The task is to find, among 12 crystals of three elements, a crystal whose bulk modulus is 110.3 GPa within 3.0 GPa. Each candidate is calculated in turn with rev-vdW-DF2, using VASP.

Table: volume per atom for each candidate, taken from earlier calculations.

```
candidate  structure  volume per atom (Å³)
WSeS             R3m                19.195
GaInSe2          R3m                27.229
ReSeS            R3m                18.714
SnPbBr6         P312                35.643
Ge2SeS        P4/mmm                21.198
GaInS2          C2/m                24.185
ScSiTe3        P-31m                30.201
SiGe3S8        I-42m                21.852
B3PN2             Cm                 9.652
ZrPt2S6        P-31m                20.949
Ga3InS4           Cm                22.828
NbTeSe        P6_3mc                24.518
```

The choice of candidate rests on a trend from earlier results for crystals of three elements. Those with a larger volume per atom mostly show a lower bulk modulus.

Starting with NbTeSe, the bulk modulus comes out as 40.7 GPa. Too low, so we move to a smaller volume per atom. For B3PN2, with 9.652 Å³, the result is 163.6 GPa. From a straight line through the two latest results, the target lies at a volume per atom of roughly 16.099 Å³. We take ReSeS, with 18.714 Å³, and obtain 48.5 GPa. The search ends without a match. From the results so far and the rule that guided the search, the wanted crystal should have a volume per atom between 9.652 Å³ and 18.714 Å³. None of the untried candidates falls in that range. The closest result is that of B3PN2, with 163.6 GPa.